Using VASP with PBEsol, I searched for the strain along [11-20] under uniaxial stress at which the volume per atom of YAgGe (P-62m) comes to 19.691 Å³, within 0.020 Å³. The settings we could run are -3, -2, -1 and 0 %. Nothing in between was computed.

Run 1 at −1 % comes out at 19.835 Å³.

Stretching a crystal usually gives it more volume. Given that the value is too high, −3 % is the sensible next setting, and it gives 19.654 Å³.

The target lies between the results at −3 % and −1 %, so next is −2 %, between them. It gives 19.744 Å³.

Neither −3 % nor −2 % gets within the tolerance, although the target of 19.691 Å³ lies between their results and the two settings are neighbours. Closest result: 19.654 Å³, from −3 %. By linear interpolation the target corresponds to about −2.6 %.